Calculations with HSE06+BSE in VASP 6.6.1 were used to find the pressure at which the energy of the first bright exciton of H3CF (P2_1/c) is 7.629 eV, within 0.020 eV. Structures were not relaxed at this level but taken from an HSE06+D3 relaxation. There are no runs outside 0, 0.5, 1 and 1.5 GPa, so intermediate settings cannot be checked.

Starting at 0 GPa gives 7.310 eV. Result of the first run is too low, and it was taken at the outermost setting. The search therefore continues on the only side left, with 1 GPa, giving 7.624 eV. That is within the tolerance of the target, so the search stops here after two runs.